We seek the biaxial strain in the (110) plane at which Si (diamond) has a density of 2.26 g/cm³, to within 0.01 g/cm³, and determine it with PET-MAD-S 1.6 calculations in UPET. Only a discrete set of settings can be examined here, namely -3, -1.5, 0, +1.5 and +3 %.

The search starts at +3 %, where the calculation gives 2.21 g/cm³. It helps here to recall that stretching a crystal usually lowers its density. The value obtained so far is too low, so the next run uses 0 %, on the side this indicates, and yields 2.31 g/cm³. The last two runs, joined by a straight line, point to roughly +1.5 %. At +1.5 %, the nearest available setting, the result is 2.26 g/cm³. This is close enough to the target, and no further run is needed.